## Choice of the share of Al replaced by Ga for a prescribed band gap of AlAgSe2 (P-4m2)

We determine the share of Al replaced by Ga at which the band gap of AlAgSe2 (P-4m2) reaches 0.9 eV within 0.1 eV, using r2SCAN calculations in the unnamed code. Calculations are available only at the following settings: 0, 33.3, 66.7 and 100 %.

The first setting, 0 %, yields 1.3 eV. With the first result, obtained at the end of the range, exceeding the target, the remaining candidates all lie on one side. 33.3 % follows and yields 0.9 eV. This agrees with the target within the tolerance. The search ends after two runs.